Tuning the minimum direct gap of WMo2TeO12 (Cm) by means of the biaxial strain in the (001) plane

Target: a minimum direct gap of 2.636 eV for WMo2TeO12 (Cm), within 0.020 eV. The setting varied is biaxial strain in the (001) plane, and each run is carried out with HSE06@PBE in GPAW. The geometries used here were obtained from an earlier relaxation with PBEsol. No intermediate settings are available, as runs are limited to -1.5, -1, -0.5 and 0 %.

A first calculation at -1 % returns 2.583 eV. Since the value is too low and one run gives no sense of direction, 0 % is tried next. The result is 2.360 eV. The value has moved further from the target, so the search continues on the other side, at -1.5 %. The result is 2.699 eV. The workflow reports no suitable setting. The target, 2.636 eV, falls between the results of the adjacent settings -1.5 % and -1 %, and neither is within the tolerance. -1 % is the closer, giving 2.583 eV. A linear estimate puts the crossing at about -1.23 %.